The question is at which thickness of a hydrogen-capped film with (10-10) faces the minimum direct gap of C (P6_3/mmc) reaches 2.09 eV, within 0.02 eV. Calculations with PBEsol in VASP 6.6.1 answer it. Calculations are available only at 4.3, 6.5, 8.7 and 10.8 Å, so the answer must be chosen from these settings.

A first calculation at 4.3 Å yields 2.58 eV.

The value from the first run, made at a limiting setting, exceeds the target. The search therefore continues on the only side left, where 6.5 Å gives 2.34 eV.

The last step went the right way but not far enough, so the next run goes further, to 10.8 Å. It gives 2.10 eV.

The target of 2.09 eV is thereby reached within the tolerance, after three runs in total.

All runs discussed so far are collected in the following table in chronological order.

\begin{tabular}{lr}
\hline
thickness (Å) & minimum direct gap (eV) \\
\hline
4.3 & 2.58 \\
6.5 & 2.34 \\
10.8 & 2.10 \\
\hline
\end{tabular}